At which thickness of a film with (11-20) faces does the mean nearest-neighbour distance of Li4CuAgSb2 (R3m) reach 2.6573 Å, within 0.0010 Å? I answer this question with SevenNet-l3i5 calculations in SevenNet 0.13.0. I can only run the calculation at the following settings: 4.6, 6.9, 9.2 and 11.5 Å.

My first run is at 9.2 Å. The result is 2.6687 Å.

Since the result lies above the target and one run says nothing about the direction, I add a run at 11.5 Å, which gives 2.6767 Å.

The value moved away from the target. Going the other way, to 6.9 Å, I get 2.6573 Å.

That meets the tolerance, and the search is complete.